The task is to find, among 13 crystals that contain gallium, a crystal with a band gap of 0.8 eV within 0.1 eV. We calculate one candidate after another with WC, using SIESTA 5.4.2. The calculations use crystal structures that we relax beforehand with LDA.

The following table gives the mean atomic mass for each candidate, which is known before the search.

```
candidate          mean atomic mass (u)
AlGa2InS6 (R3)                       47
GaSbO4 (P3_121)                      43
GaIn5As5P (Pm)                       87
GaIn5As2P4 (Pm)                      76
HfGa6Fe6 (Immm)                      72
GaPO4 (P3_121)                       27
Cs2Ga2Br3F3 (R3m)                    70
AlGa2N3 (P3m1)                       35
Cs2GaFeS4 (C2)                       65
Sc2GaN3 (I4/mmm)                     34
GaIn5P6 (Pm)                         69
GaCuO2 (P6_3/mmc)                    41
LuAlGa2S6 (R3)                       53
```

For crystals that contain gallium, earlier results link a higher mean atomic mass to a smaller band gap in most cases, and this guides the choice.

The search opens with GaIn5As5P, which gives 0.0 eV. This is below the target, so we pick a crystal with a lower mean atomic mass next: HfGa6Fe6, with a mean atomic mass of 72 u. It gives 0.0 eV. With the result below the target, we turn to a lower mean atomic mass. The candidate Cs2GaFeS4 has a mean atomic mass of 65 u and gives 0.7 eV. The search stops here, after three runs, because this crystal meets the target closely enough.